The target is a maximum zone-centre phonon frequency without LO shift of 897.30 cm⁻¹, within 30.00 cm⁻¹, among 9 crystals of space group P-42_1m. Each candidate's maximum zone-centre phonon frequency without LO shift is calculated in turn with PET-OMat-S in UPET. Previous calculations provide the volume per atom for all candidates, as follows:

| candidate | volume per atom (Å³) |
|---|---|
| Ag3Se2 | 23.724 |
| NaGe5 | 21.657 |
| TaVO4 | 11.524 |
| HfTaO4 | 12.373 |
| AlAgTe2 | 26.234 |
| NaPb5 | 34.740 |
| AgInTe2 | 29.883 |
| NbAlO4 | 11.120 |
| NaSi5 | 18.339 |

Earlier results for crystals of space group P-42_1m show that those with a larger volume per atom mostly have a lower maximum zone-centre phonon frequency without LO shift. I used this to choose the candidates.

The first candidate is Ag3Se2, with a maximum zone-centre phonon frequency without LO shift of 167.00 cm⁻¹. The value is too low, so a smaller volume per atom is needed. TaVO4, at 11.524 Å³, gives 817.20 cm⁻¹. Below the target. NbAlO4 has a smaller volume per atom, 11.120 Å³, and gives 880.73 cm⁻¹. That meets the target of 897.30 cm⁻¹, and the search stops after three runs.